## Matching a desired density within crystals of space group Cmcm that contain oxygen

From a pool of 13 crystals of space group Cmcm that contain oxygen, one candidate at a time is calculated with PBE in the unnamed code, with the goal of finding a density of 7.5 g/cm³ to within 0.2 g/cm³. The mean atomic mass, already known for every candidate, is listed below.

| candidate | mean atomic mass (u) |
|---|---|
| WPb3BrClO5 | 90.98 |
| Cu2O | 47.70 |
| SrHfO3 | 62.82 |
| Te6Br2O11 | 57.97 |
| Na2FeO4 | 23.69 |
| SrBeO2 | 32.16 |
| SrZrO3 | 45.37 |
| NaH2ClO | 15.29 |
| NiAgO2 | 49.64 |
| NaLiH4Cl2O2 | 13.69 |
| Ga2O3 | 37.49 |
| LiH2ClO | 12.08 |
| Mn4O5 | 33.31 |

In the case of crystals of space group Cmcm that contain oxygen, earlier work shows that a higher mean atomic mass is largely associated with a higher density, and the search is steered accordingly.

The initial calculation, for NaLiH4Cl2O2, returns a density of 1.7 g/cm³. Since the result lies below the target, the next candidate should have a higher mean atomic mass. The choice is Te6Br2O11 (57.97 u), giving 5.3 g/cm³. From a linear estimate through the last two points, the target should lie at a mean atomic mass of approximately 85.03 u. We therefore calculate WPb3BrClO5 (90.98 u), the nearest remaining candidate, obtaining 7.6 g/cm³. As this matches the target within the tolerance, the crystal sought has been found and the search terminates.